This search looks for a crystal with a minimum optical phonon frequency of 46.7 cm⁻¹, within 0.9 cm⁻¹, among 10 crystals of space group I-42d that contain tellurium. Each candidate is calculated separately with PET-OMat-S as implemented in UPET 0.3.1. For each candidate, the volume per atom from earlier calculations is given in the following table.

\begin{tabular}{lr}
\hline
candidate & volume per atom (Å³) \\
\hline
MgHgTe2 & 35.63 \\
LiInTe2 & 34.14 \\
AgInTe2 & 35.08 \\
Ga2SnTe & 31.43 \\
In2GeTe & 34.19 \\
Sc2GeTe & 32.45 \\
Lu2GeTe & 36.02 \\
Tl2GeTe & 36.93 \\
AlCuTe2 & 27.98 \\
InCuTe2 & 31.17 \\
\hline
\end{tabular}

For crystals of space group I-42d that contain tellurium, earlier results indicate that the minimum optical phonon frequency is mostly lower where the volume per atom is larger. This trend is used to select the next candidate. For the first candidate, Tl2GeTe, the minimum optical phonon frequency comes out as 24.8 cm⁻¹. The result is too low. The next candidate therefore has a smaller volume per atom: InCuTe2, at 31.17 Å³, which gives 46.5 cm⁻¹. The result agrees with the target of 46.7 cm⁻¹ within the tolerance, and this crystal is therefore the one that was sought.